### Finding the share of Hf replaced by Zr that gives HfN (rock salt) a chosen volume per atom

This search uses PBEsol in VASP to find the share of Hf replaced by Zr at which HfN (rock salt) reaches a volume per atom of 11.43 Å³ within 0.02 Å³. Only a fixed set of settings is available for the runs, namely 0, 25, 50, 75 and 100 %.

Our first calculation is at 75 %. The result is 11.68 Å³. We are above the target. To learn which way to go, we need a second run, and at 50 % it gives 11.56 Å³.

A linear estimate from the last two runs puts the target at roughly 23 %. The nearest setting available is 25 %, and the run there yields 11.44 Å³. This meets the target within the tolerance, and the search stops here. All together, three runs were made.